The in-plane stress of Si (R-3) as a function of the biaxial strain in the (0001) plane

This part of the report searches for the biaxial strain in the (0001) plane that gives Si (R-3) an in-plane stress of -1.756 GPa, within 0.400 GPa, based on calculations with PBEsol in SIESTA 5.4.2. Only the settings -2, -1, +1 and +2 % were available for the runs.

Starting at -2 %, the calculation returns -4.030 GPa. Physics gives a clear hint here: more stretching needs more tensile stress. With the value too low, the next setting to try was +1 %, and it produced 1.984 GPa. A straight line through the last two runs reaches the target at about -0.9 %, so the next run was made at the nearest available setting, -1 %, which gives -1.937 GPa. As this falls within the allowed deviation from -1.756 GPa, the search stopped here, having taken three runs in total.